Among 13 crystals that contain indium, the search looks for one with a band gap of 0.98 eV (within 0.10 eV). Each candidate is calculated separately with mBJ in VASP. Structural relaxation was done beforehand with PBE, and the values here were calculated on those structures. For every candidate, the mean atomic mass is already known. It is given in the following table.

```
candidate      structure  mean atomic mass (u)
Al4GaIn3As2P6         Cm                  53.6
YSc2InN4          I4/mmm                  43.7
InBO3               R-3c                  34.7
In2SiGeO7             Cm                  40.2
YSc2In2N5           Imm2                  47.8
Ga2In3N5            R-3m                  55.4
In3Sb2As              Cm                 110.5
Al4Ga3InAs2P6         Cm                  48.0
AlGaInAs3             Cm                  72.7
ScInCu2O4           P2/m                  43.9
Sr2TaInN4           C2/m                  65.9
Y3In2N5             Immm                  56.6
Sc2GaInSe6            R3                  74.8
```

Among crystals that contain indium, earlier results suggest that the band gap mostly falls as the mean atomic mass rises. The search uses this to choose the next candidate.

The search begins with Sr2TaInN4, which gives 1.30 eV.

The last result is too high, so a crystal with a higher mean atomic mass is next: AlGaInAs3, whose mean atomic mass is 72.7 u. It gives 1.00 eV.

With this result the search is complete. It took two runs in total.